## Which of the crystals that contain nickel has the wanted mean nearest-neighbour distance

One candidate at a time, PET-OMat-S calculations in UPET 0.3.1 give the mean nearest-neighbour distance of 12 crystals that contain nickel until one reaches 2.519 Å, within 0.020 Å. Known in advance, the mean atomic mass of each candidate is listed below:

\begin{tabular}{lrr}
\hline
candidate & structure & mean atomic mass (u) \\
\hline
FeCoNiPt & P2/m & 92.14 \\
NiPt6IrSi8 & Cm & 102.88 \\
Hf4Co3Ni & Im-3m & 118.68 \\
Lu3YNi4Sb4 & P-43m & 111.30 \\
Al4Ni2Ru2Mo & P3m1 & 58.16 \\
FeNi6Sb & P4/mmm & 66.22 \\
Ni4Si3Ge & R3 & 48.96 \\
Co2Ni2Si7Sn & Fmm2 & 45.88 \\
NiPtTe2 & P-3m1 & 127.24 \\
LuZnInNi & F-43m & 103.47 \\
NiCu2Ag & P3m1 & 73.41 \\
TiCoNiSi6 & I4mm & 37.11 \\
\hline
\end{tabular}

Among crystals that contain nickel, those with a higher mean atomic mass mostly have a larger mean nearest-neighbour distance, according to earlier results. The choice follows that. To begin, NiPtTe2 was calculated. It gives 2.711 Å. Above target, so FeCoNiPt is chosen for its lower mean atomic mass of 92.14 u. It yields 2.573 Å. The last two points suggest, on a straight line, a mean atomic mass of about 78.41 u. With 73.41 u, NiCu2Ag is the closest remaining choice, giving 2.549 Å. Joining the last two results by a straight line points to a mean atomic mass of roughly 50.00 u. Ni4Si3Ge lies nearest with 48.96 u and yields 2.377 Å. Linear estimate from the last two results: a mean atomic mass near 69.15 u. Of the remaining candidates, FeNi6Sb, at 66.22 u, comes nearest. Result: 2.509 Å. The search ends here, after five runs. This crystal is the one sought.